### Matching the volume per atom of In5As2P3 (I-4m2) to a target value through the strain along [100] under uniaxial stress

At which strain along [100] under uniaxial stress does the volume per atom of In5As2P3 (I-4m2) come to 27.03 Å³, within 0.01 Å³? This is determined with GFN1-xTB in tblite. No settings other than -1, -0.5, 0, +0.5 and +1 % were considered in the runs.

The first calculation, at +1 %, results in 27.21 Å³. It is known that stretching a crystal usually gives it more volume. As the current value is too high, +0.5 % is run next and gives 27.17 Å³.

The target is estimated at about −1.25 % by a straight line through the last two points. A run at −1 %, the nearest available setting, gives 27.03 Å³. The target is thus met within the tolerance after three runs.